Among 13 crystals that contain vanadium, we look for one with a formation energy of -1.8064 eV/atom within 0.1000 eV/atom, calculating candidates one at a time with PBEsol in the unnamed plane-wave code. Earlier calculations give the following values of volume per atom for the candidates.

<table>
<tr><th>candidate</th><th>volume per atom (Å³)</th></tr>
<tr><td>V2CrRh5 (Amm2)</td><td>13.1</td></tr>
<tr><td>TaV2MoGe2 (P4mm)</td><td>14.6</td></tr>
<tr><td>MgVO2 (C2/m)</td><td>9.3</td></tr>
<tr><td>V3Al2MoN2 (P3m1)</td><td>11.7</td></tr>
<tr><td>Ti3VC4 (I4/mmm)</td><td>9.6</td></tr>
<tr><td>SrVP2 (I4/mmm)</td><td>18.9</td></tr>
<tr><td>TaVSi2 (P-6m2)</td><td>19.2</td></tr>
<tr><td>VW3 (Cmmm)</td><td>15.0</td></tr>
<tr><td>V2O3 (R-3c)</td><td>9.4</td></tr>
<tr><td>VSbO4 (I-4m2)</td><td>12.4</td></tr>
<tr><td>ZrVO4 (Pc)</td><td>10.5</td></tr>
<tr><td>NbV3N4 (P4/mmm)</td><td>9.1</td></tr>
<tr><td>Ba2VInO6 (P4/mmm)</td><td>13.4</td></tr>
</table>

The choice uses the trend found earlier for crystals that contain vanadium: a larger volume per atom mostly comes with a higher formation energy.

The first candidate, SrVP2, gives -0.8041 eV/atom. Since the result is too high, we turn to a smaller volume per atom and take VW3 (15.0 Å³). It gives -0.0586 eV/atom. The result for VW3 runs against the rule of thumb and lies further from the target, so more than the volume per atom matters. We continue. A smaller volume per atom should lower the result, so MgVO2 (9.3 Å³) is calculated next, giving -2.2107 eV/atom. A linear estimate from the last two results places the target at a volume per atom of about 10.4 Å³. The closest remaining candidate is ZrVO4, at 10.5 Å³, which gives -2.9191 eV/atom. ZrVO4 moved away from the target despite the rule of thumb, showing that the volume per atom does not decide alone. The search continues. Since the result is too low, we turn to a larger volume per atom and take TaV2MoGe2 (14.6 Å³). It gives -0.2983 eV/atom. A straight line through the last two results puts the target at a volume per atom of about 12.2 Å³. Of those left, VSbO4 (12.4 Å³) comes nearest and gives -1.7608 eV/atom. It is thus the crystal sought, identified after six runs.